## Finding the pressure that gives K2SrH2Br2 (P4/mmm) a chosen volume per atom

We look for the pressure at which the volume per atom of K2SrH2Br2 (P4/mmm) reaches 23.469 Å³ within 0.400 Å³, and answer this with r2SCAN+D3(BJ) calculations in GPAW 26.7.0. The available settings are 0, 2, 4 and 8 GPa, and no others.

At 0 GPa, the first run yields 31.328 Å³. The current result is too high. It is known that pressure lowers the volume per atom. The search accordingly steps to 4 GPa, where the value becomes 25.820 Å³.

The result approaches the target but does not reach it. A run further on, at 8 GPa, gives 23.388 Å³. This lies within the tolerance of the target, so the search ends.

For reference, the table below collects every run from the preceding paragraphs in chronological order.

| pressure (GPa) | volume per atom (Å³) |
|---|---|
| 0 | 31.328 |
| 4 | 25.820 |
| 8 | 23.388 |